Among 12 films with (11-20) faces, the search looks for one with a surface energy of 0.764 J/m² (within 0.030 J/m²). Each candidate is calculated separately with PBEsol in GPAW 26.7.0.

Earlier calculations give the mean nearest-neighbour distance for every candidate, as shown in the following table.

| candidate | crystal structure | film | mean nearest-neighbour distance (Å) |
|---|---|---|---|
| InTlS2(11-20) | P6_3/mmc | 7.7 Å | 2.65 |
| BaSrAlGa3(11-20) | P3m1 | 8.8 Å | 2.81 |
| LiMoC2(11-20) | R-3m | 6.1 Å | 1.98 |
| GaCuPtAs(11-20) | P3m1 | 7.6 Å | 2.41 |
| HgSnN2(11-20) | P3m1 | 5.3 Å | 2.04 |
| Y2SO2(11-20) | P-3m1 | 3.8 Å | 2.21 |
| SnPb2Se3(11-20) | P-3m1 | 4.3 Å | 2.77 |
| GePb(11-20) | P3m1 | 5.8 Å | 2.77 |
| GaAlAs2(11-20) | R3m | 12.1 Å | 2.45 |
| Si3Ge2C(11-20) | P3m1 | 5.4 Å | 2.16 |
| NaBeAs(11-20) | P6_3/mmc | 5.7 Å | 2.36 |
| VGe2B(11-20) | P3m1 | 5.4 Å | 2.07 |

Among films with (11-20) faces, earlier results suggest that the surface energy mostly falls as the mean nearest-neighbour distance rises. The search uses this to choose the next candidate.

The first candidate is SnPb2Se3(11-20), and its surface energy comes out as 0.259 J/m². Too low, so the next choice is Y2SO2(11-20), whose mean nearest-neighbour distance is smaller (2.21 Å). The result is 1.163 J/m². By a linear estimate from the last two results, the target corresponds to a mean nearest-neighbour distance near 2.46 Å. The closest remaining candidate is GaAlAs2(11-20) (2.45 Å), which yields 0.760 J/m². The search stops here, since this crystal is the one that was looked for.